### A target formation energy among crystals that contain gallium

The question is which of 10 crystals that contain gallium has a formation energy of -1.0330 eV/atom, within 0.0800 eV/atom. The formation energy is calculated one candidate at a time with SevenNet-0 in SevenNet 0.13.0.

The table below lists the mean atomic mass of each candidate, which is already known.

```
candidate	structure	mean atomic mass (u)
ScGaN2	P3m1	35.7
MgAl2Ga2CdO8	Imm2	32.7
YAl2GaO6	R32	30.9
Ga2TeS2	I4_1md	66.2
GaInSe2	I222	85.6
Al2Ga2As3P	R3m	56.1
TiGaInAs3	P3m1	76.2
GaCuF4	R-3m	34.9
Gd2GaAu2Bi	P-6m2	164.5
GaIn3N4	Cm	58.8
```

The choice of candidates follows a trend seen in earlier results for crystals that contain gallium. In these, a higher mean atomic mass usually comes with a higher formation energy.

The first candidate is TiGaInAs3. Its formation energy comes out as -0.3014 eV/atom. This is too high. A crystal with a lower mean atomic mass is next: ScGaN2, with 35.7 u. It gives -1.0364 eV/atom. This is the crystal that was looked for. No further candidates need to be checked.